The task was to find the biaxial strain in the (001) plane that brought the minimum direct gap of NaBr (rock salt) to 3.97 eV, within 0.01 eV. Each run was a PBE calculation done in VASP. We could only run calculations at -1.2, 0, +1.2 and +2.4 %, so we limited the search to these settings.

We started at 0 % and got 4.08 eV. That was too high. To learn which way the value changed, we ran a second calculation at +2.4 %, which gave 3.97 eV. Since this was close enough to the target of 3.97 eV, no further runs were needed.